Which volume per atom gives Pd (fcc) a pressure of 24 GPa within 1 GPa? Runs with revPBE in VASP answer this. Only the settings 13.865, 14.012, 14.16, 14.434, 14.455, 14.75, 14.898, 15.062, 15.34, 15.612, 15.783, 16.317, 16.944 and 17.572 Å³ are available for runs.

At 16.944 Å³ the value is -10 GPa. 15.612 Å³ comes next, because the value is too low and a smaller volume means a higher pressure. It yields 0 GPa. The step helped but not enough. Continuing to 15.062 Å³ gives 6 GPa. A straight line through the last two results points to about 13.412 Å³. The nearest setting, 13.865 Å³, gives 25 GPa. That matches 24 GPa within tolerance, and the search stops here, after four runs.